For Si2GeC (P1), we look for the strain along [001] under uniaxial stress that brings the volume per atom to 15.10 Å³, within 0.01 Å³. Each run uses r2SCAN in VASP. Here the calculations cover 0, +0.5, +1 and +1.5 % and no other settings.

The first run, at 0 %, gives 15.06 Å³.

Right now we are too low. Here the physics helps: stretching a crystal usually gives it more volume. That points us to +0.5 %, which gives 15.10 Å³.

That falls inside the tolerance around the target, and we are done after two runs.